On locating a prescribed effective hole mass among crystals of three elements

The following question is considered: which of 13 crystals of three elements has an effective hole mass of 0.5 mₑ, within 0.1 mₑ? The effective hole mass is obtained with r2SCAN+D3(BJ) in VASP, one candidate after another. The structures used here had previously been relaxed with PBE. The minimum direct gap of each candidate is known from earlier calculations and is listed in the table below.

```
candidate,structure,minimum direct gap (eV)
RbLi3O2,P-3m1,2.38
Ga5As4P,R3m,0.81
Mg6HgTe7,R3m,1.13
AlBiSe3,R3c,1.39
MgGeO3,C2/m,3.38
Si3GeO8,C2/m,4.33
AlGa3O6,R3,3.87
Bi2SeO2,I4/mmm,1.66
MgSiO3,C2/m,5.49
Al4SbAs3,Cm,1.44
Zn6HgTe7,R3m,0.82
Cd6HgTe7,R3m,0.60
RbAg3O2,P-3m1,1.62
```

Among crystals of three elements, earlier results indicate that the effective hole mass is mostly larger where the minimum direct gap is larger. The candidates are selected with this in mind.

The search begins with Ga5As4P, and its effective hole mass is found to be 0.1 mₑ. Since the value falls short of the target, a candidate with a larger minimum direct gap is chosen, namely Mg6HgTe7 (1.13 eV). The calculation yields 0.3 mₑ. If the last two results are joined by a straight line, the target corresponds to a minimum direct gap of about 1.45 eV. Among the remaining crystals, Al4SbAs3, at 1.44 eV, lies nearest. It yields 0.2 mₑ. The result for Al4SbAs3 moved away from the target, contrary to the rule of thumb, so the minimum direct gap evidently does not account for everything. The search is continued. To raise the result, a crystal with a larger minimum direct gap is required, and Bi2SeO2, with 1.66 eV, is selected. It gives 0.5 mₑ. This crystal meets the target of 0.5 mₑ within the tolerance and is thus the one that was sought. The search required four runs.